**Tuning ZrHfN2 (P4/mmm) to a set Fermi velocity through the pressure**

Question: at which pressure does the Fermi velocity of ZrHfN2 (P4/mmm) reach 10.357 ×10⁵ m/s, within 0.010 ×10⁵ m/s? Calculations with PBE in FLEUR answer it. The crystal structures come from an earlier relaxation with PBEsol. Runs are available only at 0, 3, 6 and 9 GPa.

The search starts at 0 GPa. The result is 10.088 ×10⁵ m/s. First run: extreme setting, value too low. Remaining settings lie on one side. Run at 6 GPa gives 10.276 ×10⁵ m/s. The last two runs, joined by a straight line, point to about 8.6 GPa. The closest available setting is 9 GPa, which gives 10.364 ×10⁵ m/s. This is within the tolerance. The search ends.